### MgCd3Se2S2 (Cm): locating the biaxial strain in the (001) plane that yields a chosen volume per atom

Using PBEsol in VASP, runs on MgCd3Se2S2 (Cm) are made at several values of biaxial strain in the (001) plane until the volume per atom comes to 25.28 Å³, within 0.03 Å³. Calculations could be carried out only at the following settings: -3, -2, -1 and 0 %.

The series began at 0 %, with a result of 25.89 Å³.

Since the value so far is too high and stretching a crystal usually gives it more volume, the search continued with -1 %. This run gave 25.70 Å³.

According to a linear estimate based on the last two runs, the target lies at about -3.2 %. The nearest possible setting is -3 %, and it gave 25.28 Å³.

The result agrees with the target of 25.28 Å³ within the tolerance, so no further runs are needed. The search took three runs.